Among 13 crystals of three elements, we search for a minimum direct gap of 4.9 eV, with a tolerance of 0.2 eV. The minimum direct gap is calculated for one candidate after another, with HSE06@PBE in GPAW. The relaxation of the structures was done beforehand, with r2SCAN.

Below is the known mean atomic mass for each candidate.

| candidate | structure | mean atomic mass (u) |
|---|---|---|
| Y2CdSe4 | spinel | 86.6 |
| HfSiO4 | Ima2 | 45.1 |
| AlInO3 | R3m | 38.0 |
| Zn2HgTe3 | P3m1 | 119.0 |
| In2ICl | P4/mmm | 98.0 |
| SnPbF4 | C222_1 | 67.0 |
| LuTa3O9 | P2_1/m | 66.3 |
| LiBiI4 | Imma | 120.6 |
| W3MoO12 | Pmmm | 52.5 |
| Zr3HfO8 | P4/mmm | 48.3 |
| Al2InAs3 | Imm2 | 65.6 |
| Sr2Br2O | Cmmm | 70.2 |
| HfSi5N8 | I-4 | 30.8 |

For crystals of three elements, earlier results show that the mean atomic mass and the minimum direct gap mostly move in opposite ways. So a higher mean atomic mass points to a smaller minimum direct gap. I chose candidates with this in mind. For W3MoO12, the first candidate, we get 2.0 eV. The value is too low, so the next crystal needs a lower mean atomic mass. We try HfSi5N8 (30.8 u) and get 4.9 eV. That matches the target of 4.9 eV within the tolerance. The search ends with this crystal.